Which of 11 crystals that contain oxygen has a volume per atom of 26.8 Å³, to within 0.5 Å³? We calculate the volume per atom with HSE06 in the unnamed code, one candidate at a time.

The candidates and their known mean atomic masses are as follows.

```
candidate   structure  mean atomic mass (u)
TaO2         P4_2/mnm                 70.98
W2SO5            P4mm                 59.97
HfVSn2O8         Immm                 49.57
TeO3             R-3c                 43.90
LaPbO          P4/nmm                120.70
Ba2CuO3          Immm                 64.37
Sr2MnO3          Immm                 46.36
Cu2O            Pn-3m                 47.70
SrCa4O5          C2/m                 32.79
La3MgO          Pm-3m                 91.41
Ba3Zr2TiO9      P-3m1                 52.42
```

The choice is guided by what earlier results show for crystals that contain oxygen, namely that a higher mean atomic mass mostly comes with a larger volume per atom.

1. The first candidate is HfVSn2O8, with a volume per atom of 11.6 Å³.
2. Since this falls short, we choose a candidate with a higher mean atomic mass, namely La3MgO (91.41 u). Its result is 27.0 Å³.

That matches 26.8 Å³ within the tolerance, so this crystal is the one sought, found after two runs.